# A search by change in volume per atom among point defects in crystals that contain tungsten

Search among 10 point defects in crystals that contain tungsten for a change in volume per atom of −1.37 %, within 0.20 %. Each change in volume per atom is calculated separately, with PBE+D3(BJ) in VASP.

Below is the distance to the site's neighbours for each candidate, taken from earlier calculations.

\begin{tabular}{lrrr}
\hline
candidate & crystal structure & defect & mean distance to neighbours (Å) \\
\hline
NbWTeSe3 & Pm & 16.7\% P & 2.4457 \\
W4Te3Se5 & P3m1 & Nb-doped, cell of 36 atoms & 2.6601 \\
WMo3Se8 & Pmm2 & Fe-doped, cell of 24 atoms & 2.4581 \\
NbWS4 & P-6m2 & Bi-doped, cell of 24 atoms & 3.0292 \\
W2Mo2Te5Se3 & Cm & 10\% Sb & 2.7519 \\
TiWTe2S2 & P-6m2 & Sb-doped, cell of 24 atoms & 2.8683 \\
NbWSe4 & P-6m2 & Bi-doped, cell of 24 atoms & 2.7834 \\
W2Mo2TeSe7 & P3m1 & Bi-doped, cell of 36 atoms & 2.8267 \\
W3Se2S4 & P3m1 & Br-doped, cell of 36 atoms & 2.6423 \\
WMoTeSe3 & P3m1 & 16.7\% In & 2.7519 \\
\hline
\end{tabular}

Earlier results for point defects in crystals that contain tungsten show a trend. Those with a larger distance to the site's neighbours mostly have a larger change in volume per atom. This guides the choice.

1. For Bi-doped NbWS4, the first candidate, the calculation gives 2.87 %.
2. Too high. Next comes a crystal with a smaller distance to the site's neighbours, Nb-doped W4Te3Se5 (2.6601 Å). Result: 0.23 %.
3. The last result is too high. So a crystal with a smaller distance to the site's neighbours is next: Fe-doped WMo3Se8, with 2.4581 Å. It gives −0.26 %.
4. The result is above the target. So the next pick is NbWTeSe3 with 16.7% P, with a smaller distance to the site's neighbours of 2.4457 Å. It gives −1.32 %.

This crystal matches the target −1.37 %. The search stops after four runs.